Calculations with PBE in VASP were used to find the biaxial strain in its plane giving Sb2Te2Se (single layer) a film height of 7.130 Å, within 0.005 Å. The set of settings was fixed in advance at -0.5, 0, +0.5 and +1 %, so runs could be made at these values only.

The run at 0 % came first and gave 7.098 Å. The result fell short of the target, but a single run gave no direction. A second run at +1 % gave 7.026 Å. A straight line through the last two runs reached the target at about −0.44 %. The nearest setting available, −0.5 %, gave 7.133 Å. The value lay within the tolerance, which ended the search.

A record of all runs, in the order in which they were performed, is given below.

| strain (%) | height (Å) |
|---|---|
| 0 | 7.098 |
| 1 | 7.026 |
| −0.5 | 7.133 |